**Identifying a crystal with a prescribed longitudinal speed of sound among crystals of four elements**

We searched among 11 crystals of four elements for one with a longitudinal speed of sound of 4.017 km/s, within 0.090 km/s, calculating the longitudinal speed of sound with MACE-MPA-0 in MACE for one candidate at a time. Earlier calculations provide the mean nearest-neighbour distance for each candidate, and these values are collected in the following table.

| candidate | structure | mean nearest-neighbour distance (Å) |
|---|---|---|
| GaIn2As2P | Imm2 | 2.5126 |
| AlGa3SbAs3 | Amm2 | 2.5075 |
| RhIrSb2Se2 | P2_1 | 2.5811 |
| TaNbH2O6 | C2/c | 1.5024 |
| AlGa3P2N2 | Pm | 2.0835 |
| SrCaRh3O8 | R3m | 2.0743 |
| In3Ag2Au3Pd4 | Imm2 | 2.8641 |
| YSc2InN4 | I-4m2 | 2.2600 |
| Ge2SnTeSe2 | P3m1 | 2.7928 |
| Y4CdAgHg2 | R-3m | 3.1730 |
| HoGa3Cd2Co | P-4m2 | 2.7117 |

For crystals of four elements, a larger mean nearest-neighbour distance has mostly been found alongside a lower longitudinal speed of sound in earlier results, which informed the order in which candidates were examined.

1. The initial calculation, for TaNbH2O6, gives 4.263 km/s.
2. As the value lies above the target, the search continued with AlGa3P2N2, which has a larger mean nearest-neighbour distance of 2.0835 Å and gives 5.755 km/s.
3. The value for AlGa3P2N2 departs further from the target, against the expected trend, so the mean nearest-neighbour distance evidently does not determine the outcome on its own. We nevertheless continued the search. As the value lies above the target, the search continued with HoGa3Cd2Co, which has a larger mean nearest-neighbour distance of 2.7117 Å and gives 3.955 km/s.

With agreement within the tolerance, this crystal is the one sought, found after three runs.